The question is which of 10 crystals of three elements has a minimum direct gap of 3.75 eV, within 0.10 eV. The minimum direct gap is calculated with PBEsol in Quantum ESPRESSO 7.5, one candidate at a time. Geometries were taken from a PBE relaxation done beforehand.

The mean atomic mass is already known for each candidate. It is listed below.

| candidate | mean atomic mass (u) |
|---|---|
| Cs2PdC2 (P-3m1) | 79.3 |
| Ag3SI (Pm-3m) | 96.5 |
| SrTiO3 (Amm2) | 36.7 |
| AlNO4 (I-4) | 17.5 |
| GeSiC2 (I-42d) | 31.2 |
| CuAgCl2 (P3m1) | 60.6 |
| Zr3HfO8 (P1) | 48.3 |
| HfGeO4 (I4_1/a) | 52.5 |
| CdZnS2 (P3m1) | 60.5 |
| Zr3Si3N8 (P-6) | 33.6 |

Candidates are chosen with one trend in mind. In earlier results for crystals of three elements, those with a higher mean atomic mass mostly show a smaller minimum direct gap.

The first crystal tried is AlNO4, with a minimum direct gap of 6.16 eV.

The value exceeds the target. The search moves to a higher mean atomic mass. Zr3HfO8 has 48.3 u and gives 3.69 eV.

This crystal reaches 3.75 eV within the tolerance. The search stops here.